Task: find which of 9 crystals of space group P4_32_12 has a band gap of 3.268 eV, within 0.200 eV. The band gap is calculated for one candidate at a time with HSE06@PBE in GPAW 26.7.0. Prior to these calculations, all structures had been relaxed with PBE.

The mean atomic mass is already known for all candidates and is listed as follows.

```
candidate  mean atomic mass (u)
TeO2                       53.2
GeO2                       34.9
SO2                        21.4
C                          12.0
TeSe2                      95.2
SeO2                       37.0
SiO2                       20.0
Ge                         72.6
Si                         28.1
```

Earlier results for crystals of space group P4_32_12 show that those with a higher mean atomic mass mostly have a smaller band gap. This guides the choice of candidates.

Starting with Ge, the calculated band gap is 0.652 eV. Too low. Moving to a lower mean atomic mass, SeO2 (37.0 u) is calculated and yields 3.399 eV. The search ends here with this crystal. Total: two runs.